# Locating a target value of shear modulus among crystals of two elements

The aim of this search is to identify, among 14 crystals of two elements, one whose shear modulus equals 21.2 GPa to within 4.0 GPa. Each candidate was calculated individually with UPET 0.3.1 at the PET-MAD-S 1.6 level.

The table below gives the formation energy of each candidate, taken from earlier calculations.

| candidate | structure | formation energy (eV/atom) |
|---|---|---|
| Si11Sn5 | Pm | 0.1767 |
| NbW5 | Cmmm | −0.0186 |
| AlN | zinc blende | −1.6350 |
| Ge2Pb | P-6m2 | 0.2054 |
| Ge5Pb3 | R3m | 0.1801 |
| Nb2W3 | C2/m | −0.0406 |
| AlPd | CsCl type | −0.8974 |
| Si5Pb3 | Cm | 0.3200 |
| Si7Sn9 | Pm | 0.1812 |
| LuMg | WC type | 0.0595 |
| TaNb | P4/nmm | −0.0018 |
| Zn2Sn | antifluorite | 0.1503 |
| CdAu | CsCl type | −0.2034 |
| Nb2Mo | P-3m1 | −0.0404 |

The choice of the next candidate draws on earlier results for crystals of two elements, in which a higher formation energy was mostly accompanied by a lower shear modulus.

1. The first candidate is Nb2Mo, for which the shear modulus comes out at 38.4 GPa.
2. This is too high, so a crystal with a higher formation energy was chosen next: Ge2Pb, with a formation energy of 0.2054 eV/atom. It gives 22.0 GPa.

Its value matches the target of 21.2 GPa within the tolerance, so this is the crystal being looked for.